## Hunting for a particular bulk modulus among crystals that contain titanium

Calculations with PET-OMat-S in UPET, made one candidate at a time, are used to find which of 13 crystals that contain titanium reaches a bulk modulus of 145.36 GPa, within 6.00 GPa.

The formation energy of every candidate is known from earlier calculations and is listed here.

```
candidate          formation energy (eV/atom)
BaTiH2S2 (Pmm2)                         −0.90
TiGa2Ag (P4/mmm)                        −0.28
ZrHf4TiN6 (C2/m)                        −1.80
Zr3TiZnAl3 (Pm)                         −0.37
Ti2AlRu (P4/mmm)                        −0.50
TiAl5Cu (P4/mmm)                        −0.23
TiNbAl2Ni4 (R-3m)                       −0.53
TiGa2Ag (Heusler)                       −0.08
TiAl2Ru3 (P-3m1)                        −0.71
Ti3TlN (Pm-3m)                          −0.79
Ti2TaVSi6Ge2 (C2)                       −0.44
TiNbSiC (R3m)                           −0.59
Ti2AlN3 (C2/m)                          −1.52
```

Earlier results for crystals that contain titanium show that those with a higher formation energy mostly have a lower bulk modulus, which helps to guide the choice.

1. First up is TiAl5Cu: its bulk modulus comes out at 94.30 GPa.
2. To bring the value up, the next choice has a lower formation energy: TiAl2Ru3, at −0.71 eV/atom, giving 198.53 GPa.
3. A straight line through the last two points suggests a formation energy near −0.47 eV/atom. Of those left, Ti2TaVSi6Ge2 (−0.44 eV/atom) comes closest, and yields 151.00 GPa.

This is the crystal being sought, so the search ends here.